Finding the pressure that gives ZrTi2VSi4 (Pmmm) a desired volume per atom

This section seeks the pressure at which ZrTi2VSi4 (Pmmm) attains a volume per atom of 13.7 Å³, to within 0.1 Å³, using r2SCAN+D3(BJ)-ATM as implemented in the unnamed code. Calculations are available only at 0, 3, 6 and 12 GPa, so the answer can be given only in terms of these settings.

The first run, at 0 GPa, gives 14.7 Å³.

It is established that pressure lowers the volume per atom. As the value found up to this point is too high, the search continued at 6 GPa, where the calculation gave 14.1 Å³.

A linear estimate based on the last two runs puts the target near 10.0 GPa. Since the closest setting available is 12 GPa, the run is made there, with a result of 13.6 Å³.

The result is thus within the tolerance, which concludes the search after three runs.